We want the strain along [11-20] under uniaxial stress at which the band gap of ScAlN2 (P3m1) reaches 4.42 eV, within 0.01 eV, and we find it with HSEsol calculations in VASP 6.6.1. We take the crystal structures as relaxed beforehand with PBEsol, and compute everything here on top of them. The runs are limited to -3.6, -2.4, -1.2 and 0 %, and nothing in between.

We begin with 0 %, which gives 4.50 eV.

Starting at an end of the range, we get a value that is too high. That leaves one direction to search in. -2.4 % comes next and gives 4.42 eV.

That falls inside the tolerance around the target, and we are done after two runs.